# Locating the pressure that yields a desired volume per atom for ScAgSe2 (P-3m1)

At which pressure does the volume per atom of ScAgSe2 (P-3m1) reach 20.25 Å³, within 0.04 Å³? We answer this with PET-OMAD-S calculations in UPET. The accessible settings are restricted to 0, 1, 2 and 3 GPa.

Starting from 0 GPa, the calculation gives 20.79 Å³.

2 GPa is chosen next because the value is too high and pressure lowers the volume per atom. This run gives 20.25 Å³.

With 20.25 Å³ at 2 GPa, the target is reached. In total, two runs were needed.